We search 10 crystals of space group P-4m2 for a maximum zone-centre phonon frequency without LO shift of 413 cm⁻¹ within 10 cm⁻¹, running MACE-MPA-0 in MACE 0.3.16 for one candidate after another. The mean atomic mass is available for each candidate beforehand:

```
candidate    mean atomic mass (u)
Sc2Al3Pd3                   61.26
HfTiS4                      59.10
Mn2NCl                      39.83
RbAlCuN2                    40.80
TiAlN2                      25.72
NbSnC2                      58.91
LiMg2In2Ir3                107.73
RbScCuN2                    44.40
TiTaO4                      48.80
AlGa2SbP4                   51.51
```

Among crystals of space group P-4m2, a higher mean atomic mass has mostly gone with a lower maximum zone-centre phonon frequency without LO shift in earlier results. The search uses this to pick candidates.

The first candidate is RbScCuN2, with a maximum zone-centre phonon frequency without LO shift of 474 cm⁻¹.

Since the value is too high, we choose NbSnC2, whose mean atomic mass is higher at 58.91 u. The result is 413 cm⁻¹.

This is within tolerance: NbSnC2 gives 413 cm⁻¹ for a target of 413 cm⁻¹, after two runs.